This search looks for the strain along [001] under uniaxial stress at which the maximum zone-centre phonon frequency without LO shift of Mg2SiO4 (spinel) comes to 800.60 cm⁻¹, within 0.50 cm⁻¹, using PBEsol in VASP 6.6.1. We can run calculations only at 0, +0.8, +1.6 and +2.4 %.

The search begins at 0 %, with a result of 810.57 cm⁻¹. Because the first run already sits at an extreme setting and its value is too high, the search can only move in one direction. The next run takes +1.6 % and yields 803.83 cm⁻¹.

A straight line through the last two runs reaches the target at about +2.37 %. The nearest available setting is +2.4 %, which gives 800.75 cm⁻¹. With the result inside the tolerance around the target of 800.60 cm⁻¹, the search finishes after three runs.